### Searching over pressure for a target band gap in NaZnHCl2 (Pmmm)

For NaZnHCl2 (Pmmm), we look for the pressure that gives a band gap of 2.04 eV (within 0.01 eV). Calculations with PBE in GPAW 26.7.0 will tell us. We can only run the calculation at a fixed set of settings. These are 0, 5, 10, 15 and 20 GPa.

First try: 0 GPa. This gives 2.29 eV. The first run sat at the edge of the available settings. Its result was too high, so every remaining candidate lies on one side. We try 5 GPa and get 2.24 eV. Draw a straight line through the last two runs. It reaches the target at about 25.0 GPa. The nearest available setting is 20 GPa. It gives 2.04 eV. This is within the tolerance, and the search ends. In total we made three runs.

All runs are collected in the following table. They appear in the order in which they were done.

| pressure (GPa) | band gap (eV) |
|---|---|
| 0 | 2.29 |
| 5 | 2.24 |
| 20 | 2.04 |